At which pressure does the mean nearest-neighbour distance of VSnS4 (Cmmm) reach 2.3756 Å, within 0.0020 Å? Calculations with SevenNet-0 in SevenNet answer this. Runs could be performed at 0, 1, 2 and 3 GPa and at no other settings.

To begin with, a run at 0 GPa gives 2.3999 Å. Here the value was too high, and pressure usually brings the atoms closer together. The next setting chosen on that basis was 2 GPa, giving 2.3794 Å. Although the last step moved in the right direction, it fell short, and a run further on at 3 GPa gives 2.3701 Å. Between 2 GPa and 3 GPa, which are neighbours among the available settings, the target of 2.3756 Å is crossed, yet both results miss the tolerance. Of these, 2 GPa comes closest at 2.3794 Å. Linear interpolation places the target near 2.4 GPa.